Calculations with PBEsol in VASP 6.6.1 were made to find at which biaxial strain in the (001) plane the band gap of Si2GeN4 (Pm) would come to 2.999 eV, with a tolerance of 0.020 eV. Relaxation of the crystal structures had been carried out earlier, with PBE. Only the settings -2, -1, 0, +1 and +2 % were open to calculation.

The search began at 0 %, where the value came out at 3.313 eV. The value was too high. Since one run alone did not indicate the direction, a second one followed at +2 %, giving 2.989 eV. This lay within the tolerance of the target, and the search ended there after two runs. Interpolating between the runs, exactly 2.999 eV would have been reached at about +1.94 %.